The aim is to find the share of Y replaced by Mg at which the Debye temperature of YB2 (P6/mmm) reaches 830 K, within 20 K. Calculations with PET-OMAD-S in UPET 0.3.1 are used to answer this. Calculations are available only at 0, 33.3, 66.7 and 100 %, so the question can be answered only for these settings.

At 66.7 %, the initial calculation yields 890 K. This is above the target, and a single run does not show in which direction to move, so a second run is made at 100 %. It gives 1045 K.

Because the last change led away from the target, the next setting, 33.3 %, lies on the other side. It gives 797 K. The target 830 K falls between the results for 33.3 % and 66.7 %, which are adjacent settings. Both miss the tolerance. Closest: 33.3 %, at 797 K. A straight line between the two results crosses the target near 45 %.

All calculations made in the course of the search appear in the following table, in chronological order.

```
share replaced (%)  elastic Debye temperature (K)
66.7                                          890
100                                          1045
33.3                                          797
```